The task: find the biaxial strain in the (0001) plane that gives Co6Cu (R-3m) an in-plane stress of -2.987 GPa, within 0.500 GPa. We use CHGNet 0.3.0 in the chgnet package. The available runs use -2, -1, +1 and +2 %, and nothing lies in between.

The search begins at -2 %, which gives -5.956 GPa. At this point the value is too low. The next run uses -1 %, because more stretching needs more tensile stress, and it gives -3.011 GPa. With this value inside the tolerance, no further run is needed.